Search for the strain along [1-100] under uniaxial stress that sets the mean nearest-neighbour distance of Al4AsP3 (R3m)

The aim is to find the strain along [1-100] under uniaxial stress at which Al4AsP3 (R3m) has a mean nearest-neighbour distance of 2.387 Å, within 0.001 Å. The mean nearest-neighbour distance is calculated with GFN1-xTB in tblite 0.8.0. The available settings are limited to -3, -2, -1 and 0 %.

The first run, at -3 %, gives 2.374 Å.

The value so far is too low. Since stretching a crystal usually moves its atoms apart, the next setting is -1 %, which gives 2.387 Å.

This meets the target of 2.387 Å within the tolerance, and no further runs are needed.